## Setting pressure so that BaSe (rock salt) has the wanted lattice parameter a

Which pressure gives BaSe (rock salt) a lattice parameter a of 6.602 Å, within 0.004 Å? Each run is a PET-OMat-S calculation in UPET. Calculations can be done at 0, 0.5, 1 and 1.5 GPa only.

First run at 0 GPa: 6.687 Å. The last result is too high, and pressure usually shortens the lattice parameters. The next run therefore uses 1 GPa and gives 6.628 Å.

Drawing a straight line through the last two results gives about 1.44 GPa. 1.5 GPa is the nearest setting and yields 6.601 Å. This meets the target within the tolerance, and no further runs are needed.